**Minimum direct gap of MgSiO3 (R3c) as a function of strain along [0001] under uniaxial stress**

The strain along [0001] under uniaxial stress is sought at which the minimum direct gap of MgSiO3 (R3c) comes to 4.905 eV, to within 0.040 eV. Runs use LDA with Quantum ESPRESSO 7.5. The crystal structures were relaxed beforehand with PBE. The entries for this crystal cover -3, -1.5, 0, +1.5 and +3 % and no other settings.

The first run, at 0 %, gives 5.130 eV. Above target, direction unknown: a run at -1.5 % gives 5.315 eV. The last two results, joined by a straight line, point to about +1.8 %. At +1.5 %, the nearest setting, the result is 4.916 eV. This satisfies the tolerance. No more settings are tried.